The task is to find a crystal with an elastic constant C44 of 23.47 GPa, within 1.00 GPa, among 12 crystals that contain aluminium. The elastic constant C44 of each candidate is computed separately with WC in SIESTA. The table lists the formation energy of every candidate, taken from earlier calculations.

| candidate | formation energy (eV/atom) |
|---|---|
| ZnAlSbSe (R3m) | -0.33 |
| AlBiO3 (R-3c) | -2.21 |
| ZnAlPSe (R3m) | -0.59 |
| AlSb (wurtzite) | -0.14 |
| Al2Pt (antifluorite) | -0.89 |
| Al2In (CdI2 type) | 0.14 |
| AlInSbP (P-4m2) | -0.18 |
| Al2S3 (R-3c) | -1.19 |
| Al2NiAg (R-3m) | -0.24 |
| ScAlO3 (R-3) | -3.41 |
| Al2AsP (R3m) | -0.53 |
| Al2Au (antifluorite) | -0.47 |

The choice is guided by a trend seen in earlier results for crystals that contain aluminium: a higher formation energy mostly comes with a lower elastic constant C44.

For Al2In, the first candidate, the calculation gives 1.91 GPa.

This is too low, so a crystal with a lower formation energy is tried next: Al2Pt, whose formation energy is -0.89 eV/atom. It gives 42.54 GPa.

The line through the two most recent results reaches the target near a formation energy of -0.41 eV/atom. We take Al2Au (-0.47 eV/atom) and obtain 49.37 GPa.

The rule of thumb fails for Al2Au: its result is further from the target. The formation energy does not account for everything, so the search goes on. Since the result is too high, AlInSbP is taken next, with its higher formation energy of -0.18 eV/atom. It gives 36.52 GPa.

A linear estimate based on the last two runs points to a formation energy of about 0.11 eV/atom. AlSb, at -0.14 eV/atom, is the nearest remaining choice and gives 23.17 GPa.

Since this agrees with the target 23.47 GPa, the crystal sought has been found.